### Finding the share of Nb replaced by Ti that gives NbN (NiAs type) a chosen lattice parameter a

Aim: find the share of Nb replaced by Ti at which NbN (NiAs type) has a lattice parameter a of 2.9813 Å, within 0.0005 Å. Method: PBE, run in Quantum ESPRESSO. The available settings are 0, 5.56, 12.5 and 25 %, and no others.

Starting at 12.5 %, the value comes out at 2.9795 Å. This falls short, but a single run gives no direction. A second run, at 5.56 %, gives 2.9813 Å. This is close enough, and the search ends.